For Os (hcp), we look for the pressure that gives a lattice parameter a of 2.6987 Å, to within 0.0008 Å. Each run is an LDA calculation in Quantum ESPRESSO 7.5. The choice is restricted to 0, 2.5, 5 and 7.5 GPa, since these are the only settings at which a run can be made.

At 0 GPa, the starting point, the result is 2.7135 Å. So far the value is too high. Physics gives a clear hint here: pressure usually shortens the lattice parameters. Following that hint, we move to 5 GPa and obtain 2.7033 Å.

The last two points, joined by a straight line, reach the target at about 7.3 GPa. At 7.5 GPa, the nearest setting, the result is 2.6984 Å. The run at 7.5 GPa, with 2.6984 Å, meets the target, and we stop after three runs.

The table below lists all runs described above, in the order in which they were carried out.

```
pressure (GPa)   a (Å)
0               2.7135
5               2.7033
7.5             2.6984
```